Search among 12 crystals of space group Cm for a band gap of 4.749 eV (tolerance 0.200 eV). Each candidate run separately, SCAN in VASP. Input structures: relaxed with LDA. Known mean atomic mass for all candidates:

```
candidate      mean atomic mass (u)
Bi5SbTe5Se4                  141.37
Zn5CdO6                       44.61
ScGa2PO7                      29.76
TaCrWAsP2                     92.28
ZrHfIn4Si2O14                 45.87
Ge2Pb2Te3Se3                 117.94
GaAlAs2                       61.64
Y4ZrHfSi2O14                  41.16
Mg2TiSn3O10                   38.29
AlIn3As4                      83.89
TaReWAsP2                    114.64
MgZn2S3                       41.87
```

Previous results for crystals of space group Cm: higher mean atomic mass, mostly smaller band gap. Used to order the candidates.

Began with TaCrWAsP2, which gives 0.000 eV. To bring the result up, ScGa2PO7 is calculated next, with a lower mean atomic mass of 29.76 u. It gives 4.744 eV. This crystal fits. No further candidates checked.